# Elastic constant C44 target across crystals with the antifluorite structure

This search looks for a crystal among 8 crystals with the antifluorite structure whose elastic constant C44 comes to 92 GPa, to within 2 GPa. Each is calculated in turn with optB86b-vdW in VASP. Earlier calculations supply volume per atom for all candidates, listed below.

| candidate | volume per atom (Å³) |
|---|---|
| Rh2As | 15.505 |
| Ga2Pt | 17.677 |
| Al2Ni | 15.092 |
| Rh2Sb | 18.042 |
| Ga2Au | 19.338 |
| Al2Cu | 15.928 |
| Co2P | 11.261 |
| Al2Ru | 16.634 |

The choice follows a trend seen before in crystals with the antifluorite structure. A larger volume per atom there mostly means a lower elastic constant C44.

First candidate: Al2Ni. Elastic constant C44: 52 GPa. Result too low. Next candidate Co2P, volume per atom 11.261 Å³, smaller than before. Result 93 GPa. That matches the target of 92 GPa, so this crystal is the answer. Search closed after two runs.